Here we search 12 crystals of space group P3m1 for an effective electron mass of 0.38 mₑ within 0.03 mₑ. We run PBE calculations in SIESTA 5.4.2, one candidate after the other. The structures used here had already been relaxed with another method, PBEsol. From earlier calculations we already know the band gap of every candidate. These values are collected in the following table.

\begin{tabular}{lr}
\hline
candidate & band gap (eV) \\
\hline
Y2ScAlGa4N8 & 1.948 \\
MgZn5O6 & 1.230 \\
Cd4HgTe5 & 0.436 \\
Zn6Te2SeS3 & 0.622 \\
HfSi4C5 & 1.190 \\
Mg3BeO4 & 3.976 \\
Al4GaBN6 & 3.679 \\
La2YScO6 & 3.584 \\
AlGa2P3 & 1.611 \\
Cu5AuI6 & 1.262 \\
ZnBeCd4Te4Se2 & 0.524 \\
MgZn2CdS4 & 2.110 \\
\hline
\end{tabular}

Among crystals of space group P3m1, a larger band gap has mostly gone with a larger effective electron mass in earlier results. This tells us where to look first. The first candidate is Al4GaBN6, and its effective electron mass comes out as 0.34 mₑ. Too low. We therefore choose Mg3BeO4, with a larger band gap of 3.976 eV, and obtain 0.38 mₑ. This crystal meets the target of 0.38 mₑ within the tolerance, so it is the one we were looking for. The search took two runs.